## Adjustment of biaxial strain in the (0001) plane to reach a set strain normal to the plane for Zr2HfNb2N5 (R3m)

The aim was to find the biaxial strain in the (0001) plane at which the strain normal to the plane of Zr2HfNb2N5 (R3m) reached 1.546 %, within 0.200 %. This was determined by calculations with PBE in the unnamed code. Only the settings -1.6, -0.8, +0.8 and +1.6 % were open to calculation.

At +0.8 %, the starting point, the result was -0.772 %. The result up to this point was too low. Because a crystal that is stretched in a plane usually gets thinner across it, the setting was changed to -0.8 %. This gave 0.765 %. A linear estimate from the last two runs gave about -1.61 %, and the calculation was therefore made at -1.6 %, the nearest setting, yielding 1.527 %. This met the tolerance, and the search stopped after three runs.